**Finding the shear strain between [100] and [001] that gives WSi2 (I4/mmm) a chosen mean nearest-neighbour distance**

At what shear strain between [100] and [001] does the mean nearest-neighbour distance of WSi2 (I4/mmm) reach 2.575 Å, to within 0.001 Å? We answer this with calculations using r2SCAN in the unnamed code. Only the settings 0, +1.8, +3.6 and +5.4 % are open to calculation, and no values in between can be tried.

Our first calculation is made at +1.8 %. It gives 2.585 Å.

Too high, then. One point says nothing about direction, so we add a run at 0 % and obtain 2.589 Å.

A linear estimate from the last two runs puts the target near +6.3 %. The nearest setting we can use is +5.4 %, and it gives 2.573 Å.

Since +1.8 % and +5.4 % bracket the target, the next run is at +3.6 %, between the two. The result is 2.580 Å.

Here the search cannot succeed. The target of 2.575 Å falls between the results for the adjacent settings +3.6 % and +5.4 %, and neither is within the tolerance. The nearer result belongs to +5.4 % and is 2.573 Å. A straight-line estimate puts the target at about +4.9 %.